Screening crystals of space group R3m for a target effective hole mass

The search covers 14 crystals of space group R3m, with the goal of an effective hole mass of 0.95 mₑ within 0.10 mₑ. One candidate at a time is calculated with mBJ, run in VASP 6.6.1. Before these calculations, all structures were relaxed with PBEsol.

The minimum direct gap of each candidate is already known from earlier calculations and is listed in the table below.

| candidate | minimum direct gap (eV) |
|---|---|
| MgAlInO4 | 4.814 |
| GaBN2 | 4.175 |
| TiSi4C5 | 1.825 |
| MgZn3SeS3 | 3.165 |
| MgTiO3 | 4.545 |
| MgScGaO4 | 5.432 |
| CuSbS2 | 1.139 |
| MgZn4SeS4 | 3.156 |
| ScZnInO4 | 3.409 |
| Zn2Cd3Se2S3 | 2.633 |
| ScBN2 | 3.665 |
| MgGeSeS | 1.692 |
| Li4CuAuSb2 | 0.375 |
| Mg3ScGaO6 | 4.659 |

The search is guided by a trend seen in earlier results for crystals of space group R3m, where a larger minimum direct gap mostly comes with a larger effective hole mass. For MgZn3SeS3, the first candidate, the result is 0.56 mₑ. Since the last result is too low, ScBN2 is chosen next for its larger minimum direct gap of 3.665 eV. The calculation gives 3.16 mₑ. Since the last result is too high, ScZnInO4 is chosen next for its smaller minimum direct gap of 3.409 eV. The calculation gives 2.06 mₑ. What the results and the search rule suggest is a crystal with a minimum direct gap from 3.165 eV to 3.409 eV. No candidate that has not yet been tried lies in that interval. The search is therefore closed after three runs without a match, and the closest value reached was that of MgZn3SeS3, at 0.56 mₑ.